Which of 11 crystals of two elements has a Debye temperature of 366.22 K, within 20.00 K? We calculate the Debye temperature with rev-vdW-DF2 in CP2K 2026.2, one candidate at a time. Here is the mean atomic mass of each candidate, known before the search begins.

```
candidate            mean atomic mass (u)
OsSi (CsCl type)                    109.2
WAs2 (I4/mcm)                       111.2
LuH2 (fluorite)                      59.0
LaIn3 (Cu3Au type)                  120.8
SiC3 (P-4m2)                         16.0
Ge3C (R3m)                           57.5
B2Te5 (I4/m)                         94.2
InN (wurtzite)                       64.4
InN (rock salt)                      64.4
GeO2 (rutile)                        34.9
LuAl2 (cubic Laves)                  76.3
```

When choosing among crystals of two elements, it helps that a higher mean atomic mass has mostly gone with a lower Debye temperature in earlier results for such crystals. We let this guide the search.

The search opens with B2Te5, whose calculated Debye temperature is 228.89 K. The result is below the target. We therefore move to a lower mean atomic mass and try InN (wurtzite) (64.4 u), which gives 365.03 K. This crystal matches the target of 366.22 K, so the search ends after two runs.